**Search for the biaxial strain in the (0001) plane at which Sc2Ge2Te5 (P-3m1) reaches a target minimum direct gap**

Sought: the biaxial strain in the (0001) plane at which Sc2Ge2Te5 (P-3m1) has a minimum direct gap of 0.739 eV, within 0.009 eV. Calculated with vdW-DF-C09 in SIESTA. Geometries come from a prior relaxation with rev-vdW-DF2. The settings open to calculation are 0, +1.5, +3 and +4.5 %, and no others.

A first run at +3 % yields 0.641 eV.

Too low, with no direction known from one run. A second run at +1.5 % yields 0.703 eV.

A straight line through the last two runs reaches the target at about +0.6 %. The nearest available setting, 0 %, gives 0.743 eV.

This meets the target within the tolerance. The search ends after three runs.